Among 12 films that contain indium, we look for one with a surface energy of 1.44 J/m² within 0.07 J/m². The surface energy is calculated for one candidate at a time with PET-OMAD-S in UPET 0.3.1.

The mean nearest-neighbour distance of each candidate is known from earlier calculations. The values are listed below.

| candidate | crystal structure | film | mean nearest-neighbour distance (Å) |
|---|---|---|---|
| AlInP2(11-20) | R3m | 6.1 Å | 2.387 |
| Ga2InN3(100) | Cmc2_1 | 14.9 Å | 1.951 |
| In4CuAg(100) | I422 | 13.5 Å | 2.750 |
| Ga2In3P5(100) | I-4m2 | 4.1 Å | 2.393 |
| ScInN2(11-20) | R-3m | 8.2 Å | 2.166 |
| SrIn3(0001) | P6_3/mmc | 7.5 Å | 3.203 |
| InN(110) | zinc blende | 7.0 Å | 2.104 |
| Al2GaInN4(100) | I-4 | 9.0 Å | 1.867 |
| GaInBAs3(11-20) | P3m1 | 3.9 Å | 2.247 |
| In2CS(11-20) | R3m | 7.6 Å | 2.236 |
| InPt2As(100) | Pmn2_1 | 7.4 Å | 2.513 |
| Sc2AlInN4(010) | C2/m | 6.4 Å | 2.011 |

The choice of candidates is guided by earlier results for films that contain indium. In these, the surface energy is mostly lower when the mean nearest-neighbour distance is larger. The first calculation, for InPt2As(100), gives 1.17 J/m². The value lies below the target. The next choice is AlInP2(11-20), with a smaller mean nearest-neighbour distance of 2.387 Å. It gives 0.85 J/m². The rule of thumb fails for AlInP2(11-20), whose result moved away from the target. The mean nearest-neighbour distance does not account for everything. Since the value is too low, InN(110) is taken next for its smaller mean nearest-neighbour distance of 2.104 Å. The result is 1.44 J/m². This value is within the tolerance. The search ends with this crystal, after three runs.